To find which of 9 crystals that contain zinc reaches an elastic constant C13 of 105.16 GPa within 2.00 GPa, calculations with PBE in CP2K are made candidate by candidate. Listed below is the formation energy of each candidate, taken from earlier calculations.

```
candidate,structure,formation energy (eV/atom)
ZnHgSiS4,I-4,-0.5882
Zn3Se2S,I-4m2,-0.7589
BaCaZn2Ge2,P-6m2,-0.4852
ZnHgSiSe4,I-4,-0.4502
CaZnO2,P-6m2,-2.0028
ZnSe,wurtzite,-0.6995
ZnHgSiTe4,I-4,-0.1955
HfZnO3,R3c,-2.6747
ZnS,wurtzite,-0.8106
```

Among crystals that contain zinc, a higher formation energy has mostly gone with a lower elastic constant C13 in earlier results, and this guides the search. The search starts with ZnHgSiSe4, which gives 27.39 GPa. Too low a result calls for a lower formation energy, and CaZnO2, with −2.0028 eV/atom, gives 64.56 GPa. Since the result is too low, the next candidate has a lower formation energy. This is HfZnO3, at −2.6747 eV/atom, and it gives 106.15 GPa. Since this is within the tolerance of the target value, this crystal is the one that was looked for, found after three runs.